A search of crystals that contain antimony for a specified maximum zone-centre phonon frequency without LO shift

We search among 12 crystals that contain antimony for a crystal with a maximum zone-centre phonon frequency without LO shift of 341.76 cm⁻¹, within 20.00 cm⁻¹. We calculate the maximum zone-centre phonon frequency without LO shift for one candidate at a time with PET-OMAD-S in UPET 0.3.1. The following table collects the volume per atom of each candidate as obtained in earlier calculations.

\begin{tabular}{lrr}
\hline
candidate & structure & volume per atom (Å³) \\
\hline
Ga7SbAs5P & R3m & 23.1 \\
AlGa2SbAs2 & Pmn2\_1 & 24.6 \\
GeSb2Te2Se2 & Imm2 & 28.4 \\
Ba2LaSbS6 & Fm-3m & 27.2 \\
Al3B3SbN5 & Amm2 & 13.0 \\
AlIn2SbP2 & Imm2 & 26.4 \\
NiSbS & P2\_13 & 16.8 \\
Ga3B2Sb2P3 & R3m & 19.2 \\
TaAl2SbO8 & P2 & 10.1 \\
InB3Sb4 & Pmm2 & 21.1 \\
BeSnSb2 & I-42d & 27.5 \\
Ga3In2SbAs4 & R3m & 26.1 \\
\hline
\end{tabular}

The choice of candidates follows a trend seen in earlier results for crystals that contain antimony. In these, a larger volume per atom usually comes with a lower maximum zone-centre phonon frequency without LO shift.

1. For InB3Sb4, the first candidate, the calculation gives 603.39 cm⁻¹.
2. The value exceeds the target. We therefore choose Ga3In2SbAs4, whose volume per atom is larger at 26.1 Å³, and obtain 252.73 cm⁻¹.
3. A straight line through the last two results puts the target at a volume per atom of about 24.8 Å³. Of the remaining candidates, AlGa2SbAs2 comes closest (24.6 Å³) and gives 352.78 cm⁻¹.

The value matches the target of 341.76 cm⁻¹ within the tolerance, so this crystal ends the search after three runs.